# Finding the strain along [100] under uniaxial stress at which Ga4SbAsP2 (Amm2) reaches a chosen transverse strain

This part asks at which strain along [100] under uniaxial stress the transverse strain of Ga4SbAsP2 (Amm2) comes to 0.3 %, with a tolerance of 0.1 %. To answer this, calculations were run with r2SCAN in the unnamed plane-wave code. No settings other than -3, -1.5, +1.5 and +3 % can be used in the calculations.

Starting at +1.5 %, the calculated value is -0.3 %.

Because a crystal that is stretched in one direction usually shrinks across it, and the value at this point is too low, it makes sense to move to -3 %. This run gave 0.6 %.

Drawing a straight line through the last two results puts the target at about -1.5 %. The closest available setting is -1.5 %, and there the value is 0.3 %.

This result is close enough to the target of 0.3 %, and the search stops after three runs.